# A target minimum direct gap among crystals of space group R-3m

The aim is to find, among 11 crystals of space group R-3m, one with a minimum direct gap of 7.898 eV to within 0.300 eV. Each candidate was calculated in turn with r2SCAN+D4 in VASP. For each candidate, the volume per atom from earlier calculations is as follows:

| candidate | volume per atom (Å³) |
|---|---|
| GaAgO2 | 11.90 |
| NaHF2 | 11.41 |
| NaInSe2 | 23.70 |
| Sb2Te3 | 33.02 |
| Bi2S3 | 26.31 |
| Sb2Se3 | 27.26 |
| BiSbTe3 | 34.15 |
| Sb2S3 | 24.40 |
| Zn2Al3GaO8 | 9.59 |
| GaSb | 28.70 |
| LiHF2 | 8.17 |

Earlier results for crystals of space group R-3m suggest that the minimum direct gap is mostly smaller where the volume per atom is larger, and the search uses this as a guide.

For NaInSe2, the first candidate, the minimum direct gap is 1.752 eV. The value is too low, so the next candidate, LiHF2, has a smaller volume per atom (8.17 Å³). It yields 9.393 eV. From the last two runs, a linear estimate points to a volume per atom of about 11.21 Å³. NaHF2, with 11.41 Å³, is closest among the rest and yields 7.997 eV. This crystal matches the target of 7.898 eV, and the search stops.